Picking one of the elemental crystals by its maximum zone-centre phonon frequency without LO shift

Goal: find which of 11 elemental crystals has a maximum zone-centre phonon frequency without LO shift of 87.8 cm⁻¹, within 10.0 cm⁻¹. We calculate the maximum zone-centre phonon frequency without LO shift one candidate at a time with PBE in CP2K 2026.2. Earlier calculations give the mean nearest-neighbour distance for each candidate, listed in the table below.

| candidate | mean nearest-neighbour distance (Å) |
|---|---|
| K (hcp) | 4.6656 |
| Hf (P6/mmm) | 2.9560 |
| Fe (hcp) | 2.4138 |
| Mo (P6/mmm) | 2.5584 |
| In (P6/mmm) | 3.1670 |
| W (hcp) | 2.7712 |
| Rh (hcp) | 2.7046 |
| Si (diamond) | 2.3665 |
| As (R-3m) | 2.5537 |
| Cd (P6/mmm) | 3.0158 |
| Sb (R-3m) | 2.9577 |

Within elemental crystals, earlier results show that a larger mean nearest-neighbour distance mostly means a lower maximum zone-centre phonon frequency without LO shift. The search relies on this rule for these crystals only.

Si goes first, with a maximum zone-centre phonon frequency without LO shift of 509.2 cm⁻¹. Above target, so a larger mean nearest-neighbour distance is next: K (4.6656 Å) gives 74.3 cm⁻¹. Too low. We pick In with a smaller mean nearest-neighbour distance of 3.1670 Å and obtain 85.7 cm⁻¹. This is the crystal we want, and the search ends.